Calculations with r2SCAN in VASP 6.6.1 were run to find the pressure that brought the mean nearest-neighbour distance of Al2GaN3 (P4/nmm) to 2.003 Å within 0.002 Å. Runs were restricted to 0, 5, 10 and 20 GPa.

The search started at 0 GPa, which gave 2.014 Å. The last result was too high. The next setting, 10 GPa, was chosen on the side indicated by the fact that pressure usually brings the atoms closer together. It gave 1.992 Å.

A straight-line estimate through the last two results gave roughly 5.0 GPa. Rounded to the nearest available setting, 5 GPa, this yielded 2.003 Å. This satisfied the target value, 2.003 Å, within the tolerance. The search was stopped after three runs.